## Adjusting biaxial strain in the (10-10) plane to reach a given density in WN (wurtzite)

The biaxial strain in the (10-10) plane that brings the density of WN (wurtzite) to 13.41 g/cm³ ± 0.03 g/cm³ is sought, using PET-OMat-S in UPET. Permitted settings for the runs are -2.4, -1.2, 0, +1.2 and +2.4 %. Intermediate values are not available.

Starting at 0 % gives 13.74 g/cm³. The value is too high. Since stretching a crystal usually lowers its density, the next run uses +2.4 %, which gives 13.40 g/cm³. That meets the target within the tolerance. The search stops here after two runs.